Among 12 crystals of space group P3m1, we look for one with a density of 4.9 g/cm³ within 0.1 g/cm³, calculating candidates one at a time with PET-OMAD-S+D3(BJ) in UPET. Each candidate's mean atomic mass, already known, is listed in the table.

<table>
<tr><th>candidate</th><th>mean atomic mass (u)</th></tr>
<tr><td>GaIn2N3</td><td>56.9</td></tr>
<tr><td>Al2InAs3</td><td>65.6</td></tr>
<tr><td>Ga5InN6</td><td>45.6</td></tr>
<tr><td>Zn5CdTe3Se3</td><td>88.3</td></tr>
<tr><td>Zn5PbTe3Se3</td><td>96.2</td></tr>
<tr><td>Si5PbC6</td><td>35.0</td></tr>
<tr><td>MgGePN</td><td>35.5</td></tr>
<tr><td>Al2InN3</td><td>35.1</td></tr>
<tr><td>Al2InP3</td><td>43.6</td></tr>
<tr><td>W4Se5S3</td><td>102.2</td></tr>
<tr><td>Al2PN</td><td>24.7</td></tr>
<tr><td>MgZn5Te3S3</td><td>69.2</td></tr>
</table>

For crystals of space group P3m1, earlier results indicate that the density is mostly higher where the mean atomic mass is higher. This guides the choice.

For the first candidate, Al2InP3, the density is 3.4 g/cm³.

This is too low, so a crystal with a higher mean atomic mass follows: MgZn5Te3S3 (69.2 u), which gives 4.9 g/cm³.

This result is within tolerance of the target, so this is the crystal sought.